The aim here is to find the biaxial strain in the (0001) plane at which the basal-plane lattice thermal conductivity at 300 K of AlN (wurtzite) reaches 250.04 W/(m K) within 6.00 W/(m K), using PET-MAD-S 1.6+D3(BJ) calculations in UPET 0.3.1. Runs are available at -2, -1, 0, +1 and +2 % and at no other settings, which means the setting in question can only be one of these.

Starting at 0 %, the calculation gives 297.79 W/(m K).

Being too high, this value calls for a second run to settle the direction, made at +2 % and giving 246.60 W/(m K).

Since the value is within the tolerance, the search ends at this run, having used two runs in total.

An interpolation between the runs places the exact value of 250.04 W/(m K) at roughly +1.87 %.